### Selecting among crystals that contain tungsten a crystal with a chosen density

Our question is which of 12 crystals that contain tungsten has a density equal to 7.13 g/cm³, within a tolerance of 0.10 g/cm³. We answer it by calculating one candidate at a time, with PBE+D3(BJ) in VASP 6.6.1. For every candidate the mean atomic mass is already known, as listed in the following table.

\begin{tabular}{lrr}
\hline
candidate & structure & mean atomic mass (u) \\
\hline
V2W2Se5S3 & P3m1 & 80 \\
NbW2MoSe5S3 & Pm & 87 \\
WMo2S6 & Cm & 63 \\
ZrWTe2Se2 & P3m1 & 115 \\
Nb2WMoSe8 & Pmm2 & 91 \\
NbWTe4 & Cm & 131 \\
TaWSn2S8 & P3m1 & 72 \\
W2TeS3 & P-6m2 & 99 \\
NbW3Te4Se3S & Pm & 119 \\
TiVWMoS8 & Pmm2 & 53 \\
RuWO4 & P-6m2 & 58 \\
NbWTe2SeS & P3m1 & 107 \\
\hline
\end{tabular}

Earlier results for crystals that contain tungsten show that those with a higher mean atomic mass mostly have a higher density. We use this trend to guide our choice.

To begin with, we calculate NbWTe4 and find a density of 8.83 g/cm³.

We are above the target, so we look for a lower mean atomic mass. The choice falls on W2TeS3, with 99 u, which gives 8.65 g/cm³.

Because this is too high, the next run is for WMo2S6, a crystal with a lower mean atomic mass (63 u). It yields 6.08 g/cm³.

The last two results define a straight line, which reaches the target at a mean atomic mass of approximately 78 u. The remaining candidate nearest to this is V2W2Se5S3, with 80 u, and it gives 7.18 g/cm³.

Its value matches the target of 7.13 g/cm³ within the tolerance, so this crystal is the one we sought.